## Tuning the volume per atom of Al3Ga (C2/m) by biaxial strain in the (001) plane

This search looks for the biaxial strain in the (001) plane that gives Al3Ga (C2/m) a volume per atom of 16.037 Å³, within 0.040 Å³. All runs use PET-OMAD-S in UPET. Calculations can be done for -3, -1.5, 0, +1.5 and +3 % and for no other settings.

Starting point: +3 %. Result: 16.830 Å³. Current value: too high. Since stretching a crystal usually gives it more volume, the search moves toward +1.5 %. The run at +1.5 % gives 16.594 Å³. A straight line through the last two runs reaches the target at about −2.0 %. The nearest available setting is −1.5 %. It gives 16.161 Å³. By a straight line through the last two results, the target lies near −2.4 %. −3 % is the closest setting available. It yields 16.020 Å³. This lies within the tolerance. The search ends.